Tuning the band gap of ZnHgSeS (R3m) by thickness of a film with (11-20) faces

The aim is to find the thickness of a film with (11-20) faces that brings the band gap of ZnHgSeS (R3m) to 1.2 eV, within 0.1 eV. Each run is a PBEsol calculation in the unnamed code. For reference, the available settings are 4.1, 8.1, 12.2 and 16.3 Å, and no others.

At 12.2 Å, the first calculation yields 0.9 eV.
With the value too low and only one point so far, we add a run at 4.1 Å, which gives 1.7 eV.
The target lies between the results at 4.1 Å and 12.2 Å, so the next run is at 8.1 Å, between the two. It gives 1.2 eV.
This lies within the tolerance, so the search ends after three runs.